Among 9 crystals of three elements, we looked for one with a Young's modulus of 224.1 GPa, allowing 8.0 GPa, and evaluated the candidates one by one with PET-OMat-S in UPET 0.3.1. For each candidate the mean nearest-neighbour distance is already known from earlier calculations:

```
candidate  structure  mean nearest-neighbour distance (Å)
TaBiSe4           Cm                               2.6370
YAl3Ag2       P6/mmm                               2.7337
Ni7PtSi8          Cm                               2.3020
CoNi8Ru3        Pmmm                               2.5301
W3P2C            R32                               2.3619
Na2LiSn     P6_3/mmc                               3.1147
AlFe3Co4       Im-3m                               2.4680
TiMo3C4         P3m1                               2.0449
CdSnAs2        I-42d                               2.6720
```

Earlier results for crystals of three elements show that those with a larger mean nearest-neighbour distance mostly have a lower Young's modulus, which guides the choice among these candidates.

A first calculation for YAl3Ag2 yields a Young's modulus of 100.5 GPa. As this falls short of the target, we moved to W3P2C, a crystal with a smaller mean nearest-neighbour distance (2.3619 Å), which gives 363.5 GPa. The last two results, taken on a straight line, call for a mean nearest-neighbour distance near 2.5590 Å, and the best match remaining, CoNi8Ru3 with 2.5301 Å, gives 226.8 GPa. This is within the tolerance, so the crystal sought has been found after three runs.